### Finding the biaxial strain in the (001) plane at which NiPd2PtSi4 (Pm) reaches the wanted volume per atom

The question here is at which biaxial strain in the (001) plane the volume per atom of NiPd2PtSi4 (Pm) reaches 14.41 Å³, within 0.02 Å³. I answered it with PW91 calculations in SIESTA. Keep in mind that we can run it at -2.4, -1.6, -0.8 and 0 %, and at no other setting.

The first run, at 0 %, gave 14.62 Å³. The value so far is too high. Since stretching a crystal usually gives it more volume, the next setting belongs on the side that corrects this, so I tried -0.8 %, which gives 14.51 Å³. The linear estimate from the two latest runs is about -1.53 %. At -1.6 %, the nearest setting available, the result was 14.40 Å³. This result is close enough to 14.41 Å³, so no further runs are needed. The search took three runs in total.